Adjustment of biaxial strain in the (0001) plane toward a set band gap for AlGaO3 (R3c)

At which biaxial strain in the (0001) plane does the band gap of AlGaO3 (R3c) come to 4.201 eV, within 0.020 eV? This was answered with PBE calculations in GPAW. The crystal structures had been relaxed with PBEsol before these calculations. Runs were possible only at -1.5, -0.75, 0, +0.75 and +1.5 %.

The search started at -0.75 %, which gave 4.088 eV. Since the result was too low and the direction was not yet known, a run at 0 % was added. It returned 3.974 eV. A linear estimate from the last two runs put the target near -1.49 %. The run at -1.5 %, the closest setting available, gave 4.190 eV. That met the target of 4.201 eV within the tolerance, which closed the search.